**Using the biaxial strain in the (010) plane to bring the density of VO2 (Pnma) to a chosen value**

What we set out to find was the biaxial strain in the (010) plane that brought the density of VO2 (Pnma) to 4.541 g/cm³ within 0.010 g/cm³, using r2SCAN calculations in the unnamed plane-wave code. Only the settings -2.4, -1.6, -0.8 and 0 % are admissible for the calculations.

At 0 %, the starting point, the calculation gave 4.353 g/cm³.
At this point the value was too low. We knew that stretching a crystal usually lowers its density, so we moved to -0.8 %, which gave 4.419 g/cm³.
A straight line through the last two runs reached the target at about -2.28 %. The nearest setting available was -2.4 %, and it gave 4.546 g/cm³.
That was within the tolerance, so we stopped there.